Finding the biaxial strain in the (001) plane that gives IrMoO5 (Amm2) its target strain normal to the plane

Goal: find the biaxial strain in the (001) plane at which the strain normal to the plane of IrMoO5 (Amm2) reaches 0.364 %, within 0.070 %. We run PBEsol calculations in VASP 6.6.1. The setup allows runs at -1.6, -0.8, +0.8 and +1.6 % and at no other settings.

The run at −1.6 % gives 0.734 %.

We know that a crystal that is stretched in a plane usually gets thinner across it. With the value too high, the next setting is +0.8 %, and it returns −0.341 %.

From the last two runs a straight line gives roughly −0.77 %. We take −0.8 % as the nearest setting. Result: 0.357 %.

The result falls within the tolerance, and the search ends.